### Which of the crystals that contain niobium has the wanted mean nearest-neighbour distance

The question was which of 12 crystals that contain niobium had a mean nearest-neighbour distance of 2.231 Å, within 0.020 Å. I calculated the mean nearest-neighbour distance for one candidate at a time with SevenNet-0 in SevenNet. The mean atomic mass of each candidate was already known and is listed below.

```
candidate         mean atomic mass (u)
HfTiNb2O8 (C222)                  45.0
Ca2NbBiO6 (Pmm2)                  47.8
Nb2O5 (Pmmn)                      38.0
NbSbO4 (P4/mmm)                   46.4
Zr2Nb3CN4 (Immm)                  52.9
Nb4P3C (Pmmm)                     59.6
Sr2ZrNbO6 (I4/m)                  45.5
NbSbO4 (I-4m2)                    46.4
Nb6AlGa (Pm-3)                    81.8
Sr2NbRuO6 (I4/m)                  46.5
Na2TaNbO6 (R-3)                   41.6
Nb4AgBiO12 (P-1)                  48.9
```

In earlier results for crystals that contain niobium, the mean nearest-neighbour distance was mostly larger when the mean atomic mass was higher, which I used to pick the next candidate.

1. I started with Nb4P3C, which gave 2.378 Å.
2. That was too high, so I took a crystal with a lower mean atomic mass next: Zr2Nb3CN4, with a mean atomic mass of 52.9 u. It gave 2.232 Å.

Since that was close enough to 2.231 Å, this crystal was the one sought.